## Adjusting the biaxial strain in the (0001) plane to set the minimum direct gap of TiSiC2 (P3m1)

The search concerned TiSiC2 (P3m1): at which biaxial strain in the (0001) plane would its minimum direct gap be 0.995 eV, within 0.010 eV? It was carried out with LDA in CP2K. Only the settings -2.4, -1.2, 0 and +1.2 % were open to calculation.

The value obtained in the first run, at 0 %, was 0.947 eV. The value was too low. Since one run alone did not indicate the direction, a second one followed at −1.2 %, giving 0.934 eV. The change had moved the value away from the target. The search therefore turned to the other side, at +1.2 %, which gave 0.993 eV. With this value inside the tolerance, the search was complete after three runs.